Looking through crystals of three elements for a set band gap

Which of 12 crystals of three elements has a band gap of 3.319 eV, within 0.200 eV? The band gap is calculated with HSE06 in VASP, one candidate at a time. A separate method, PBE, was used to relax the structures first. The mean atomic mass of each candidate is known in advance, as the table shows:

\begin{tabular}{lr}
\hline
candidate & mean atomic mass (u) \\
\hline
Y2MnSe4 (spinel) & 78.38 \\
ZnGeP2 (I-42d) & 49.99 \\
Ta3NbO10 (Amm2) & 56.84 \\
ZrSeS (I2\_12\_12\_1) & 67.42 \\
CsPbCl3 (cubic perovskite) & 89.29 \\
ZrHf3O8 (P-1) & 62.89 \\
SiPbO4 (F-43m) & 49.88 \\
Ga4As3P (Pmm2) & 66.83 \\
LiMgH3 (R3c) & 6.85 \\
TiGe3O8 (C2/m) & 32.81 \\
TlCuSe2 (I-42d) & 106.47 \\
MgZn3S4 (P-43m) & 43.59 \\
\hline
\end{tabular}

Past calculations on crystals of three elements point to a trend. A higher mean atomic mass mostly comes with a smaller band gap. This guides the choice of candidates.

Starting with ZrSeS, we get 2.555 eV.

That is too low, so the next candidate should have a lower mean atomic mass. The choice is ZnGeP2, whose mean atomic mass is 49.99 u. It gives 1.972 eV.

The guide misleads here. The result for ZnGeP2 moved away from the target, showing that the mean atomic mass is not everything. We keep going. Since the value lies below the target, TiGe3O8 is chosen for its lower mean atomic mass of 32.81 u. It yields 3.400 eV.

This crystal matches 3.319 eV closely enough. The search is over.